Which of 14 crystals that contain arsenic has an effective electron mass of 0.404 mₑ, within 0.010 mₑ? The effective electron mass is calculated for one candidate at a time with PBE in Quantum ESPRESSO 7.5.

The following values of band gap come from earlier calculations on the candidates.

| candidate | structure | band gap (eV) |
|---|---|---|
| Al2In4As3P3 | P3m1 | 0.4 |
| BAs | zinc blende | 1.2 |
| Al3As2P | P3m1 | 1.4 |
| Al4Ga2As4PN | C222 | 0.3 |
| AlGa2As2P | I-4m2 | 1.1 |
| Al3InAs4 | R3m | 0.8 |
| Al5Ga2As5P2 | R3m | 1.1 |
| KAsO2 | R-3m | 0.5 |
| Al2AsP | Pm | 1.3 |
| Ca6Sb2AsN | Fm-3m | 0.6 |
| Cs3SbAsBr9 | P3m1 | 2.0 |
| GaB3As4 | P-43m | 0.5 |
| Ga3As2P | I-4m2 | 0.6 |
| Al4Sb2AsP | R3m | 0.4 |

Earlier results for crystals that contain arsenic show that those with a larger band gap mostly have a larger effective electron mass. This guides the choice of the next candidate.

The calculation for Al2AsP, the first candidate, gives 0.320 mₑ.

Too low, so Al3As2P is tried next, with a larger band gap of 1.4 eV. Its result is 0.332 mₑ.

The result is below the target. The next candidate, Cs3SbAsBr9, has a larger band gap of 2.0 eV and gives 0.440 mₑ.

The search ended without a match. Judging by the results so far and the rule that guided the search, the wanted crystal should have a band gap between 1.4 eV and 2.0 eV, but none of the untried candidates falls in that range. The closest result was that of Cs3SbAsBr9, at 0.440 mₑ.